The target is a density of 5.962 g/cm³ (within 0.007 g/cm³) for GaCuTeSe (I2_12_12_1). Calculations with LDA in the unnamed code locate the required biaxial strain in the (001) plane. The accessible settings are limited to 0, +1, +2 and +3 %.

At 0 %, the initial calculation yields 6.055 g/cm³. Physical reasoning sets the next step: stretching a crystal usually lowers its density. As the value is too high, the search continues at +1 % and obtains 6.007 g/cm³. Following a straight line through the latest pair of runs points to roughly +1.9 %. The calculation at +2 % returns 5.962 g/cm³. This value is within the tolerance, and the search stops here after three runs.